Problem: find the uniaxial strain along z for which the shortest interatomic distance of W (bcc) is 2.744 Å, within 0.001 Å. Method: calculations with r2SCAN, carried out in the unnamed code. Calculations can only be carried out at the following settings: -3, -2.5, -2, -1.5, -1, -0.5 and 0 %.

The first run, at -1 %, gives 2.735 Å. It is known that stretching a crystal usually moves its atoms apart. Since the value so far is too low, this points the search toward 0 %, and that setting gives 2.744 Å. This is within the tolerance of the target, so the search ends here.